This search looks for the pressure at which the band gap of NaTaO3 (Pnma) equals 2.693 eV, with a tolerance of 0.010 eV. The calculations are done with PBEsol in SIESTA. Only the settings 0, 2, 4, 6 and 8 GPa can be computed.

A first calculation at 0 GPa yields 2.549 eV. A value too low at the extreme setting leaves settings on one side only. Of these, 2 GPa comes next. Its result is 2.625 eV. By a linear estimate from the two most recent runs, the target lies at about 3.8 GPa. At 4 GPa, the nearest available setting, the result is 2.696 eV. This meets the tolerance. The search is complete.